The question was at which biaxial strain in the (010) plane the mean nearest-neighbour distance of WMo3Se8 (Pmm2) reaches 2.5305 Å, to within 0.0010 Å. I've tried to answer it with rev-vdW-DF2 calculations in Quantum ESPRESSO 7.5. I should mention that I'm limited to -3.6, -2.4, -1.2 and 0 %, and runs at any other setting aren't possible.

To begin with I did a run at 0 % and got 2.5383 Å. So far the value had come out too high. As stretching a crystal usually moves its atoms apart, the sensible next step was −2.4 %, and that run gave 2.5236 Å. Going by a straight line through the two most recent runs, the target should lie near −1.3 %. I used the nearest available setting, −1.2 %, which gave 2.5307 Å. That falls within the tolerance, so no further runs were needed.